For TiN (rock salt), the volume per atom depends on share of Ti replaced by Sc. The aim is a value of 10.67 Å³, within 0.10 Å³. The calculations are done with SevenNet-0 in SevenNet. The settings at which a calculation may be performed are restricted to 0, 25, 50, 75 and 100 %.

Start at 50 %. The result is 10.45 Å³. The value is below the target. The direction is not yet known. A second run at 0 % gives 9.62 Å³.

The last two runs give a straight line. That line hits the target at roughly 63 %. So the next run is at 75 %. It yields 11.00 Å³. The search ends without a match. 50 % and 75 % are neighbouring settings. Their results bracket 10.67 Å³. Both miss the tolerance. 50 % comes closest, with 10.45 Å³. Linear interpolation puts the target at about 60 %.

The next table gathers the runs. Each row is one run, in the order it was made.

```
share replaced (%)  volume per atom (Å³)
50                                 10.45
0                                   9.62
75                                 11.00
```